We look for the biaxial strain in the (001) plane that gives MoB (Cmcm) a Fermi velocity of 5.96 ×10⁵ m/s, to within 0.03 ×10⁵ m/s, using r2SCAN in VASP. The only settings we can calculate are -1.6, -0.8, 0, +0.8 and +1.6 %.

At +1.6 % the calculation returns 5.81 ×10⁵ m/s.

Since the first run already uses an extreme setting and its value is too low, the search can only move one way. 0 % is next and gives 6.12 ×10⁵ m/s.

From the last two runs a straight line gives roughly +0.83 %. We take +0.8 % as the nearest setting. Result: 5.96 ×10⁵ m/s.

The value is close enough to 5.96 ×10⁵ m/s, so the search closes after three runs.